**The volume per atom across crystals that contain selenium and a match to the target**

To find which of 11 crystals that contain selenium has a volume per atom within 0.3 Å³ of 27.7 Å³, I calculated the candidates in turn with PBE, using VASP 6.6.1.

Here are the candidates with their mean atomic mass, which I had beforehand:

| candidate | structure | mean atomic mass (u) |
|---|---|---|
| Cd2SnSe3 | P-3m1 | 97 |
| MgCuSeS | P3m1 | 50 |
| Fe2SeS | C222 | 56 |
| GaSe | NiAs type | 74 |
| HfSe2 | I4_1/amd | 112 |
| Zn5CdSe3S3 | P3m1 | 64 |
| LaCoSeO2 | Pmm2 | 62 |
| Cd4Te3Se | R-3m | 114 |
| Sr2Zr2Se5S | Amm2 | 78 |
| PdSe | wurtzite | 93 |
| Pd6Bi3SbSe4 | Cm | 122 |

The choice was guided by earlier results on crystals that contain selenium: those with a higher mean atomic mass mostly also have a larger volume per atom.

1. The first candidate was MgCuSeS. Its volume per atom is 22.2 Å³.
2. Too low. Next I took Cd2SnSe3, whose mean atomic mass is higher (97 u), and got 25.0 Å³.
3. That was too low. I tried Cd4Te3Se next, with a mean atomic mass of 114 u, which is higher, and found 27.5 Å³.

So this is the crystal I was looking for, and I stopped after three runs.